Selection from crystals of space group R3m that contain sulfur for a given minimum direct gap

Looking among 11 crystals of space group R3m that contain sulfur for a minimum direct gap of 3.64 eV within 0.10 eV. Minimum direct gap is calculated for one candidate at a time, with HSE06 in VASP 6.6.1. Before these runs, each structure was relaxed with r2SCAN. The candidates, with mean atomic mass as already known:

\begin{tabular}{lr}
\hline
candidate & mean atomic mass (u) \\
\hline
Mg5Te4S & 66.4 \\
MgZnSeS & 50.2 \\
Zn2BeS3 & 39.3 \\
CdGeTeS & 86.2 \\
MgZn3SeS3 & 49.4 \\
ZnAlAsS & 49.8 \\
CaAlSbS & 55.2 \\
MgZn2S3 & 41.9 \\
Zn5TeSeS3 & 63.0 \\
Cd2TeS & 96.1 \\
InCdSbS & 95.3 \\
\hline
\end{tabular}

In earlier results for crystals of space group R3m that contain sulfur, the minimum direct gap is mostly smaller when the mean atomic mass is higher. This is used to pick candidates. Run 1 is MgZn3SeS3, with minimum direct gap at 3.23 eV. The result is too low, so MgZn2S3 follows, its mean atomic mass lower at 41.9 u. Result 3.61 eV. It is within tolerance, so this is the crystal sought.